### HfC (rock salt): finding the share of C replaced by F that gives a target density of states near the Fermi level

At which share of C replaced by F does the density of states near the Fermi level of HfC (rock salt) come to 0.103 states/eV per atom, within 0.004 states/eV per atom? We answered this with HSE06 calculations in the unnamed code. Only 0, 3.7, 6.25 and 12.5 % are available as settings for the runs.

The run at 12.5 % gives 0.191 states/eV per atom. The result of the first run was too high. That run used a setting at the end of the range, so only one side was left to search. With 6.25 %, the value was 0.152 states/eV per atom. The value moved toward the target but did not reach it. The next run, at 0 %, gives 0.104 states/eV per atom. The result is close enough to 0.103 states/eV per atom, so no further runs were needed.

Each run from the steps above is given in the table below, in the order performed.

```
share replaced (%)  DOS within 0.4 eV of the Fermi level (states/eV per atom)
12.5                                                                    0.191
6.25                                                                    0.152
0                                                                       0.104
```